### Finding the share of Sn replaced by Ge for a target density in MgSn3O4 (P2_1/m)

At which share of Sn replaced by Ge does the density of MgSn3O4 (P2_1/m) come to 5.126 g/cm³? The answer is found by calculations with WC in SIESTA 5.4.2. A deviation of up to 0.080 g/cm³ is accepted. Only the settings 0, 16.7, 50, 83.3 and 100 % are available for runs.

The starting setting is 83.3 %. The calculated value there is 4.985 g/cm³. Since the value is too low, the setting has to change. Which way to change it is unknown after one run. The run at 100 % gives 4.774 g/cm³.

The direction was wrong. A run at 50 %, on the opposite side, follows. The result is 5.377 g/cm³. Between 50 % and 83.3 % there is no further setting to try. The target of 5.126 g/cm³ falls between their two results, but both miss the tolerance. The best available setting is 83.3 %, which gives 4.985 g/cm³. A linear estimate puts the target at roughly 71 %.